# The mean nearest-neighbour distance of NbWSiC (R3m) as a function of biaxial strain in the (0001) plane: locating a target value

The aim here is to find the biaxial strain in the (0001) plane at which the mean nearest-neighbour distance of NbWSiC (R3m) comes to 2.280 Å, within 0.001 Å. Each step is a MACE-MPA-0 calculation run in MACE. Calculations are available only at 0, +1.2, +2.4 and +3.6 %, so the answer has to be one of these settings.

A first calculation at +2.4 % yields 2.284 Å.

0 % is the next choice: the value is too high, and stretching a crystal usually moves its atoms apart. It yields 2.277 Å.

From a straight line through the two latest points, the target should lie at roughly +1.0 %. A run at +1.2 %, the nearest setting to this, yields 2.280 Å.

This is within the tolerance, so the search ends here.